## A survey of crystals that contain cadmium for a chosen minimum direct gap

The task is to find, among 15 crystals that contain cadmium, a crystal with a minimum direct gap of 1.88 eV, give or take 0.07 eV. Calculations with HSE06, carried out in VASP, are made for one candidate after another. The structures used here were not relaxed with the same method but had been relaxed beforehand with r2SCAN. The mean atomic mass is already known for every candidate, and the table below lists it.

```
candidate   structure  mean atomic mass (u)
Mg3Cd2O5         Immm                  37.8
CdSnO3            R-3                  55.8
MgCdO2          I-42d                  42.2
ZnCdTe2           R3m                 108.2
ZnCdSeS          Pmm2                  72.2
Mg2Zn2CdO5        R3m                  37.2
CdO               R3m                  64.2
HgCdTe2          P3m1                 142.1
MgCd4Se5        I-4m2                  86.9
MgZnCd2O4         R3m                  47.3
Zn3Cd3Te5S       P3m1                 100.3
ZnCdO2             Cm                  52.4
Cd4Te3Se        P-4m2                 113.9
ZnCd3S4         P-43m                  66.4
BaCd2AsP         P4mm                  93.6
```

The choice of candidates is guided by what earlier results show for crystals that contain cadmium, namely that those with a higher mean atomic mass mostly have a smaller minimum direct gap. For the first candidate, HgCdTe2, the minimum direct gap is found to be 0.52 eV. Because the last value is too low, the next candidate should have a lower mean atomic mass. MgCd4Se5, at 86.9 u, is chosen and yields 1.85 eV. This is within the tolerance around the target of 1.88 eV, so the crystal sought has been found.